**Finding the pressure that gives LiZnAs (half-Heusler) the wanted lattice parameter a**

Here we search for the pressure that gives LiZnAs (half-Heusler) a lattice parameter a of 5.83 Å, within 0.01 Å. Each run is a calculation with PET-OMat-S in UPET. Only the settings 0, 1.5, 3, 4.5 and 6 GPa can be used for the runs, so we have to pick from this list.

For a start, we try 0 GPa, which gives 5.96 Å. The value so far is too high. Since pressure usually shortens the lattice parameters, the next run uses 3 GPa, and it gives 5.87 Å. Following a straight line through the last two runs, the target should be at about 4.3 GPa. So we try 4.5 GPa, the nearest available setting, and get 5.83 Å. This falls within the tolerance, so the search is finished.